Identification of a crystal with a prescribed maximum gap near the Fermi level among silicon-doped crystals

Among 11 silicon-doped crystals, a crystal with a maximum gap near the Fermi level of 0.45 eV within 0.09 eV is sought. The candidates are calculated one after another with r2SCAN in the unnamed code.

The following table lists the candidates together with their distance to the site's neighbours, taken from earlier calculations.

```
candidate	crystal structure	defect	mean distance to neighbours (Å)
GaIn2As3	Imm2	Si-doped, cell of 30 atoms	2.50
In3CuP2Te2	P-4m2	Si-doped, cell of 32 atoms	2.55
Al5In2As4P3	R3m	Si-doped, cell of 42 atoms	2.47
BaHfN2	P4/nmm	Si-doped, cell of 32 atoms	2.54
In2Ge2O7	Fd-3m	Si-doped, cell of 44 atoms	1.80
AlGa2N3	P6_3mc	Si-doped, cell of 36 atoms	1.78
Al4Ga4As5P3	Pm	Si-doped, cell of 32 atoms	2.36
GeBi2O5	Cmc2_1	Si-doped, cell of 32 atoms	1.64
MgGeP2	Pna2_1	Si-doped, cell of 32 atoms	2.26
AlGa4InP6	R3	Si-doped, cell of 24 atoms	2.27
Ga5InN6	P3m1	Si-doped, cell of 36 atoms	1.79
```

Earlier results indicate that, within silicon-doped crystals, the maximum gap near the Fermi level mostly falls as the distance to the site's neighbours rises: those with a larger distance to the site's neighbours have a smaller maximum gap near the Fermi level. The search was directed on this basis.

For Si-doped GeBi2O5, the first crystal calculated, the maximum gap near the Fermi level comes out as 3.11 eV. This result is too high, so a crystal with a larger distance to the site's neighbours is taken next: Si-doped In3CuP2Te2, with a distance to the site's neighbours of 2.55 Å. It gives 0.42 eV. This crystal meets the target within the tolerance and is thus the one being looked for.